The task is to determine the shear strain ε_xy at which the shortest interatomic distance of Pt (fcc) reaches 2.733 Å, within 0.003 Å. This is addressed by calculations with r2SCAN in the unnamed code. Calculations are available only at the following settings: 0, +0.29, +0.57, +0.86, +1.14, +1.43, +1.71 and +2 %.

The search begins at 0 %, which gives 2.787 Å. The opening run was placed at the end of the range and returned a value above the target. This leaves candidate settings on one side only. The run at +0.86 % follows and yields 2.763 Å. From a straight line through the previous two points, the target should be reached at roughly +1.93 %. The next run, at +2 %, gives 2.732 Å. This meets the tolerance, and the search is complete after three runs.